The band gap of ZrCl4 (P2/c) depends on the share of Cl replaced by Br. The setting at which it reaches 5.201 eV, within 0.050 eV, is located here by calculations with HSE06@PBE in GPAW. Structural relaxation preceded these calculations and was carried out with PBE+D3(BJ). The available settings are restricted to 0, 37.5, 62.5, 87.5 and 100 %, and no intermediate values can be computed.

The first run, at 62.5 %, gives 4.205 eV. The result lies below the target. To establish which way to move, a second run is made at 37.5 %, yielding 4.528 eV. The last step went in the right direction but not far enough. The next run, at 0 %, gives 5.167 eV. The result is thus close enough to the target, and the search is complete after three runs.

A complete list of the runs, arranged in the order in which they were made, is given below.

\begin{tabular}{lr}
\hline
share replaced (\%) & band gap (eV) \\
\hline
62.5 & 4.205 \\
37.5 & 4.528 \\
0 & 5.167 \\
\hline
\end{tabular}